At which share of In replaced by Zn does the lattice parameter a of In4Se3S (Pm-3m) come to 5.4142 Å, within 0.0300 Å? This question is answered here with r2SCAN calculations in the unnamed code. Only the settings 0, 25, 50, 75 and 100 % were available for the runs.

A first run was made at 25 % and gave 5.6740 Å. The result is above the target, but with only one run it is not clear in which direction to change the setting, so I ran a second calculation at 50 %, giving 5.5356 Å. According to a straight line through the last two points, the target lies at about 72 %. The nearest setting that can be used is 75 %, which gives 5.3967 Å. That is within the tolerance, so this run concluded the search.

To give a complete picture, the runs are set out below in the same order in which they were made.

\begin{tabular}{lr}
\hline
share replaced (\%) & a (Å) \\
\hline
25 & 5.6740 \\
50 & 5.5356 \\
75 & 5.3967 \\
\hline
\end{tabular}